**Determination of the biaxial strain in the (10-10) plane that yields a prescribed minimum direct gap in In4Se3S3 (R32)**

At which biaxial strain in the (10-10) plane does the minimum direct gap of In4Se3S3 (R32) come to 0.351 eV, within 0.020 eV? This is determined below with r2SCAN in the unnamed plane-wave code. The settings considered here are restricted to -3.6, -2.4, -1.2 and 0 %.

Starting at 0 %, the calculation gives 0.265 eV.

The first calculation used the setting at one end of the range and gave a value below the target. The search was accordingly restricted to the remaining side, where -1.2 % yielded 0.352 eV.

With this value, the target of 0.351 eV is met within the tolerance, so the search was ended after two runs.

Interpolated between the calculated points, exactly 0.351 eV would be obtained at approximately -1.19 %.